Goal: an electronic permittivity of 3.0, within 0.1, among 14 crystals of space group Cmmm. Candidates are calculated singly with PBEsol in the unnamed plane-wave code. The minimum direct gap of every candidate is already known from earlier calculations. The table lists these values.

| candidate | minimum direct gap (eV) |
|---|---|
| HfSiSn2O8 | 2.174 |
| RbKAl2H8 | 2.333 |
| Ba3HfTi2O9 | 2.225 |
| CaMgC4 | 2.482 |
| LuSc2F9 | 5.587 |
| Ba3Ti2SnO9 | 2.435 |
| RbKAl2F8 | 7.137 |
| SrMgC4 | 2.555 |
| BaMgC4 | 2.181 |
| MgBeC4 | 2.402 |
| Sc2BiF9 | 4.601 |
| RbKAl2Br8 | 2.228 |
| RbKAl2Cl8 | 3.629 |
| SiGeO4 | 3.048 |

Earlier results for crystals of space group Cmmm show that those with a larger minimum direct gap mostly have a lower electronic permittivity. This guides the choice of the next candidate.

We start with LuSc2F9 and obtain 2.2. This is too low, so the next candidate has a smaller minimum direct gap: Sc2BiF9, at 4.601 eV. It gives 2.4. Too low, so we move to a smaller minimum direct gap. For RbKAl2Cl8, with 3.629 eV, the result is 3.0. This crystal is the one sought, and the search ends.